For BaLiGaP2 (I-4m2), we search for the strain along [001] under uniaxial stress that gives a mean nearest-neighbour distance of 2.666 Å within 0.001 Å, calculating each setting with MACE-MPA-0 in MACE. Keep in mind that calculations are available only at -2, -1, 0, +1 and +2 %, so the answer has to be one of these settings.

At 0 %, the first calculation yields 2.673 Å. So far the result is too high. Recall that stretching a crystal usually moves its atoms apart. Following that, we try -1 % next and obtain 2.669 Å.

A straight line through the last two runs reaches the target at about -1.8 %. The nearest available setting is -2 %, which gives 2.666 Å. This meets the target of 2.666 Å within the tolerance, so no further runs are needed.